A search over pressure for the wanted volume per atom of Ta5W2C7 (R-3m)

Which pressure brings the volume per atom of Ta5W2C7 (R-3m) to 10.75 Å³? We accept anything within 0.01 Å³. To find out, we run r2SCAN in the unnamed plane-wave code. The catch is that runs exist for 0, 2.5, 5 and 10 GPa and for nothing in between.

We start at 10 GPa. The result is 10.61 Å³.

The value came out too low. What we know is that pressure lowers the volume per atom. So 2.5 GPa is the sensible next step. It gives 10.82 Å³.

The last two runs define a straight line. That line reaches the target around 5.0 GPa. So we go to 5 GPa, which gives 10.75 Å³.

This is close enough to 10.75 Å³. We are done, after three runs.